**SiGeO4 (P-42_1m): density as a function of biaxial strain in the (100) plane**

A search was made for the biaxial strain in the (100) plane that brought the density of SiGeO4 (P-42_1m) to 5.06 g/cm³, within 0.01 g/cm³, using calculations with MACE-MPA-0 in MACE 0.3.16. The calculations were restricted to -1.6, -0.8, 0, +0.8 and +1.6 %, and no other settings were available.

The search began at 0 %, where the result was 5.14 g/cm³. The current value was too high, and because stretching a crystal usually lowers its density, the search turned to the side this implied. At +0.8 % the result was 5.10 g/cm³.

A straight line through the last two results reached the target at about +1.60 %. The nearest available setting was +1.6 %, which gave 5.06 g/cm³. This met the target of 5.06 g/cm³ within the tolerance, and no further runs were made.